Target: a minimum direct gap of 1.171 eV for PtSnS4 (P2/m), to within 0.010 eV, by varying the biaxial strain in the (100) plane. Calculations were done with PBE+D3(BJ) in the unnamed code. The settings open to us are limited to -1, -0.5, 0, +0.5 and +1 %.

We started at 0 %, which gives 1.098 eV. The value is below the target. With only one point the direction is unclear, so a second run at −0.5 % was made, giving 1.168 eV. This is close enough to 1.171 eV, and the search ends after two runs.